To find a crystal with a shear modulus of 122 GPa (within 4 GPa) among 12 crystals that contain yttrium, I ran PET-OMAD-S+D3(BJ) calculations in UPET 0.3.1, one candidate after another. The table below gives the formation energy for each candidate, taken from earlier calculations.

| candidate | formation energy (eV/atom) |
|---|---|
| YSc3InN5 (Cm) | −1.6933 |
| YSc2N3 (P-3m1) | −2.1161 |
| Y2Al3In3N8 (R-3m) | −0.8841 |
| YSc2AlN4 (Cmme) | −1.7870 |
| YSc2GaN4 (Cmmm) | −1.6160 |
| YSc2InN4 (P4mm) | −1.5513 |
| YAgSe2 (P3m1) | −1.1581 |
| YSc6N7 (R-3m) | −2.1807 |
| Y2Sc3InN6 (C2/m) | −1.7339 |
| YAl4GaN6 (Cm) | −1.3230 |
| YAl4N5 (I4/m) | −1.3956 |
| YGaIn4N6 (P-3m1) | −0.3156 |

Within crystals that contain yttrium, earlier results point to a lower shear modulus for those with a higher formation energy in most cases, so I used that as a guide. YAgSe2 was calculated first and gave a shear modulus of 15 GPa. That is too low, so the next candidate had a lower formation energy: YSc6N7, at −2.1807 eV/atom. It gave 167 GPa. Going by a straight line through the last two results, the target should lie at a formation energy near −1.8780 eV/atom. I chose YSc2AlN4 (−1.7870 eV/atom), the closest of those not yet tried, and got 153 GPa. That is too high, so the next candidate had a higher formation energy: YAl4GaN6, at −1.3230 eV/atom. It gave 67 GPa. Drawing a straight line through the two latest results gives about −1.6197 eV/atom for the formation energy. YSc2GaN4, at −1.6160 eV/atom, is the nearest of the remaining crystals, and its result was 122 GPa. This crystal fits the target, so no further candidates needed checking.